For GaAlAs2 (R3m), the transverse strain is to reach −0.70 %, within 0.07 %. The strain along [1-100] under uniaxial stress needed for this is found with PET-OMat-S calculations in UPET. Values can be obtained at -3, -1.5, +1.5 and +3 %, but not in between.

A first run is made at +1.5 %. The result is −0.33 %. The next run uses +3 % and gives −0.65 %. This choice follows from the last result, which was too high, and from the fact that a crystal that is stretched in one direction usually shrinks across it. This lies close enough to the target of −0.70 %. The search stops after two runs.